At which biaxial strain in the (100) plane does the mean nearest-neighbour distance of TaP (I4_1md) reach 2.490 Å, within 0.003 Å? I answer this question with PBEsol calculations in GPAW 26.7.0. For this question, I am limited to -3, -1.5, 0, +1.5 and +3 %.

My first run is at 0 %. The result is 2.513 Å.

My result is too high at this point. Since stretching a crystal usually moves its atoms apart, the next setting should be −1.5 %. It gives 2.498 Å.

A linear estimate based on the last two runs gives about −2.3 %. Since −3 % is the nearest setting available, I run it and find 2.485 Å.

No setting meets the tolerance. The target of 2.490 Å lies between the results for −3 % and −1.5 %, which are neighbours, but neither is close enough. The closest is −3 %, with 2.485 Å. A straight line between the two results reaches the target at about −2.4 %.